Search among 11 crystals that contain indium for a band gap of 0.358 eV, within 0.070 eV. Each band gap is calculated separately, with PW91 in GPAW 26.7.0. The geometries come from an earlier relaxation with PBEsol.

The mean atomic mass is known for all of them. It is listed below.

| candidate | mean atomic mass (u) |
|---|---|
| MgZnIn4O8 (F-43m) | 48.35 |
| AlInP2 (P3m1) | 50.94 |
| Sc2GaInS6 (R3) | 46.68 |
| Ga2In2Te3Se (Fmm2) | 103.86 |
| Sc2GaInSe6 (R3) | 74.83 |
| GaInSbP (Pm) | 84.32 |
| Al2In4As5P (Cm) | 76.57 |
| YGa2InN4 (P3m1) | 49.90 |
| Sc2GaInO6 (R3) | 37.04 |
| GaInCdO4 (R3m) | 51.56 |
| AlGaInP3 (Imm2) | 50.74 |

Earlier data on crystals that contain indium help here. Those with a higher mean atomic mass tend to have a smaller band gap. So the mean atomic mass points to the next candidate. The search begins with MgZnIn4O8, whose band gap is 1.663 eV. Since the result is too high, the next candidate has a higher mean atomic mass. This is Al2In4As5P, with 76.57 u. Its result: 0.425 eV. Al2In4As5P gives 0.425 eV. This meets the target of 0.358 eV. The search took two runs.